Among 13 crystals that contain tungsten, I want one whose transverse speed of sound is 1.74 km/s, within 0.07 km/s. I run SevenNet-l3i5 in SevenNet, one candidate after another.

From previous calculations, the candidates have the following mean nearest-neighbour distances:

```
candidate   structure  mean nearest-neighbour distance (Å)
Hf4W2C3N3          Pm                                2.183
HfFe2W         P4/mmm                                2.629
RuWO5            Amm2                                1.905
Zr2TiWSi4          Pm                                2.542
CoW3Si6Ge2       C2/m                                2.577
W2SiGeO8         Cmm2                                1.886
W2Si3Ge            Pm                                2.628
ZrWN2           P-3m1                                2.256
ZrTi2WO8         Pmmm                                2.017
Ba2TiWO6       P4/mmm                                2.188
Ta2W2Si7Ge       Imm2                                2.659
Ta2W2Si7Ge         Pm                                2.637
Ag3W           I4/mmm                                2.887
```

Previous results for crystals that contain tungsten link mean nearest-neighbour distance and transverse speed of sound. Those with a larger mean nearest-neighbour distance mostly have a lower transverse speed of sound, and I choose on that basis.

The first calculation, for ZrWN2, gives 3.14 km/s. Too high. Moving to a larger mean nearest-neighbour distance, the next choice is Ta2W2Si7Ge (Imm2) (2.659 Å), which yields 3.10 km/s. That is above the target. Next is Ag3W, with a larger mean nearest-neighbour distance of 2.887 Å. Result: 1.75 km/s. This crystal meets the target. Done after three runs.